The aim is to find the strain along the line at right angles to a shortest lattice vector under uniaxial stress at which GeS2 (single layer) has a minimum direct gap of 1.528 eV, to within 0.009 eV. I use PBEsol in VASP 6.6.1. Runs are available at -1.5, 0, +1.5 and +3 % and at no other settings.

I start at 0 % and obtain 1.700 eV. The value is above the target. To find the direction, I run a second point at +1.5 %, which gives 1.628 eV. A linear estimate from the two latest runs gives about +3.6 %. The closest setting I can use is +3 %. It gives 1.526 eV. The value is close enough to 1.528 eV, so I end the search after three runs.